**Selection of crystals that contain selenium by density**

Which of 13 crystals that contain selenium has a density of 3.5 g/cm³, within 0.1 g/cm³? The density is calculated for one candidate at a time with PBE in VASP 6.6.1.

For each candidate the mean atomic mass is known beforehand:

| candidate | mean atomic mass (u) |
|---|---|
| K2CdSe2O6 (R-3m) | 40.41 |
| KNa2Se3 (Amm2) | 53.67 |
| SnPbSe2 (P4/mmm) | 120.96 |
| Mg5Te3Se2 (R3m) | 66.23 |
| AgSe (zinc blende) | 93.42 |
| LaGaSe3 (cubic perovskite) | 89.11 |
| Ga2Au2Te3Se (Fmm2) | 124.39 |
| Sc2SeN (P4/mmm) | 45.72 |
| Rb4MoSe3S (R3m) | 78.53 |
| NiSnSe (P2_13) | 85.46 |
| BeCdTeSe (P3m1) | 82.00 |
| CdPbSeS (Pmm2) | 107.66 |
| NaLiLa2Se4 (P4/mmm) | 77.95 |

Among crystals that contain selenium, a higher mean atomic mass has mostly gone with a higher density in earlier results. The choice of candidates follows this rule.

The first candidate, NaLiLa2Se4, gives a density of 4.7 g/cm³. Too high, so the search turns to a lower mean atomic mass, choosing KNa2Se3 (53.67 u), which gives 3.0 g/cm³. A straight line through the last two results puts the target at a mean atomic mass of about 60.81 u. Of those left, Mg5Te3Se2 comes nearest (66.23 u) and gives 3.5 g/cm³. This crystal is therefore the one sought, and the search ends.